For GeC (zinc blende), the aim is to find the strain along [111] under uniaxial stress at which the band gap comes to 1.562 eV, within 0.006 eV, using LDA calculations in FLEUR. All calculations start from structures relaxed earlier with PBE. Only the settings 0, +1.2, +2.4 and +3.6 % were available for the runs.

Starting at 0 %, the calculation gives 1.592 eV. A value that is too high at an end of the range leaves just one direction to go. So the search moves to +1.2 %. This run gives 1.558 eV. The tolerance is satisfied at this point, which concludes the search.